### Tuning the density of Zr4HfTi3Si8 (Pm) by biaxial strain in the (001) plane

At which biaxial strain in the (001) plane does the density of Zr4HfTi3Si8 (Pm) reach 5.625 g/cm³, within 0.010 g/cm³? This was determined by PBE calculations in VASP. Only the following settings can be computed: -1.5, -0.75, 0, +0.75 and +1.5 %.

A first calculation at 0 % gives a value of 5.683 g/cm³. So far the value is too high. It is known that stretching a crystal usually lowers its density. The search therefore continues with +1.5 %, and the result is 5.560 g/cm³.

The last two runs, joined by a straight line, point to approximately +0.71 %. At +0.75 %, the closest available setting, the value is 5.621 g/cm³. The tolerance is satisfied with this run, which concludes the search after three runs.

The complete set of runs, in the order in which they were made, is given in the following table.

| strain (%) | density (g/cm³) |
|---|---|
| 0 | 5.683 |
| 1.5 | 5.560 |
| 0.75 | 5.621 |